### A target formation energy among crystals that contain hafnium

Using PBE+D3(BJ) in VASP, we calculate the formation energy of 13 crystals that contain hafnium one at a time until one comes to -0.8124 eV/atom, within 0.0300 eV/atom. The following table summarises what earlier calculations tell us about the mean nearest-neighbour distance of each candidate.

| candidate | mean nearest-neighbour distance (Å) |
|---|---|
| HfPtSe2S2 (P-3m1) | 2.527 |
| ZrHfVTe6 (Cm) | 2.797 |
| ZrHf3Se7S (Cm) | 2.624 |
| Hf2SnS6 (C2/m) | 2.525 |
| Hf2VS6 (C2/m) | 2.448 |
| ZrHfTi2S8 (P2/m) | 2.450 |
| HfTeSe (R3m) | 2.751 |
| HfSbCl (P3m1) | 2.732 |
| HfSnSe4 (P2/m) | 2.687 |
| Hf4Te2Se3S3 (Pm) | 2.611 |
| Hf2I3Br3 (Pm) | 2.749 |
| HfTiSe3S (Pm) | 2.527 |
| HfSnTeSe3 (Cm) | 2.720 |

Earlier results for crystals that contain hafnium show that those with a larger mean nearest-neighbour distance mostly have a higher formation energy, and we use this to guide the choice.

Our first choice is Hf2VS6. Its formation energy is -1.3878 eV/atom. To bring the result up, we choose HfSnTeSe3, whose mean nearest-neighbour distance is larger at 2.720 Å. The calculation gives -0.7139 eV/atom. Drawing a straight line through the last two points, we expect the target at a mean nearest-neighbour distance of roughly 2.680 Å. HfSnSe4, with 2.687 Å, is nearest among those left. Its result is -0.7972 eV/atom. This crystal meets the target of -0.8124 eV/atom within the tolerance, which ends the search after three runs.